We look among 11 crystals that contain oxygen for one whose density equals 6.385 g/cm³ to within 0.100 g/cm³. Each candidate in turn receives an rVV10 calculation in the unnamed plane-wave code.

Before any calculation, we have the mean atomic mass of every candidate, as follows.

| candidate | mean atomic mass (u) |
|---|---|
| MgSiGe2O5 (P3m1) | 30.8 |
| Ga2Fe2O5 (P-3m1) | 36.8 |
| NbBr2O (C2) | 67.2 |
| In2NiO4 (spinel) | 50.3 |
| HfCdCu2O4 (P4mm) | 60.2 |
| ZnCdO2 (P4/mmm) | 52.4 |
| Sr3PbO4 (I4mm) | 66.8 |
| Pb2SeO (P-4m2) | 127.3 |
| GaInO3 (Cmc2_1) | 46.5 |
| SnPbO2 (P4mm) | 89.5 |
| SrPbO2 (P4mm) | 81.7 |

Earlier calculations on crystals that contain oxygen reveal a trend: the crystals with a higher mean atomic mass mostly show a higher density as well. The search follows this trend.

We begin with HfCdCu2O4, which gives 7.824 g/cm³. This result is too high, so we turn to a crystal with a lower mean atomic mass: MgSiGe2O5, whose mean atomic mass is 30.8 u. It gives 3.804 g/cm³. Drawing a straight line through the two latest results, we expect the target at a mean atomic mass of roughly 49.7 u. In2NiO4, with 50.3 u, lies nearest among the rest. It yields 6.328 g/cm³. This crystal matches the target 6.385 g/cm³ and ends the search after three runs.